### On the strain along [11-20] under uniaxial stress needed for a given density in WS2 (P6_3/mmc)

The question here is the strain along [11-20] under uniaxial stress at which WS2 (P6_3/mmc) attains a density of 8.360 g/cm³, within 0.008 g/cm³, and it is answered by calculations with PET-OMAD-S+D3(BJ) in UPET 0.3.1. Runs could be performed at -1, 0, +1 and +2 % and at no other settings.

Starting at 0 %, the value obtained is 8.305 g/cm³. The value so far was too low. Since stretching a crystal usually lowers its density, the next run moved to -1 %, which gave 8.357 g/cm³. Since this is within the tolerance of the target value, the search was complete after two runs.